This section determines the pressure required for AlB5P6 (Amm2) to reach a density of 2.410 g/cm³ within 0.030 g/cm³. All runs were performed in VASP 6.6.1 at the r2SCAN+rVV10 level. No settings other than 0, 1.5, 3 and 6 GPa are accessible in the calculations.

The first run, at 0 GPa, gave 2.123 g/cm³. It is known that pressure raises the density. Because the current value is too low, 1.5 GPa was chosen next, and it yielded 2.234 g/cm³. From a straight line through the last two points, the target is expected at approximately 3.9 GPa, so the nearest available setting, 3 GPa, was used next, giving 2.320 g/cm³. A straight line through the last two runs reaches the target at about 4.6 GPa. The nearest available setting, 6 GPa, gave 2.459 g/cm³. Between 3 GPa and 6 GPa, two adjacent settings, the target of 2.410 g/cm³ is crossed, but neither result is close enough to it. The nearest value is 2.459 g/cm³, for 6 GPa. By linear interpolation, the target would be reached at about 4.9 GPa.